**Ti4B3C (Pm): the biaxial strain in the (001) plane required for a specified mean nearest-neighbour distance**

Calculations with PET-OMAD-S in UPET 0.3.1 were used to establish the biaxial strain in the (001) plane at which Ti4B3C (Pm) attained a mean nearest-neighbour distance of 2.0350 Å, with a tolerance of 0.0010 Å. The grid of settings comprised 0, +0.8, +1.6 and +2.4 % only.

A first calculation was made at +2.4 % and gave 2.0576 Å. The run so far had given a value that was too high. The next setting, +0.8 %, was taken on the side indicated because stretching a crystal usually moves its atoms apart. It yielded 2.0430 Å. According to a linear estimate based on the last two runs, the target lay at about −0.08 %. The next run was therefore made at 0 %, giving 2.0350 Å. This lay close enough to the target of 2.0350 Å, and the search stopped after three runs.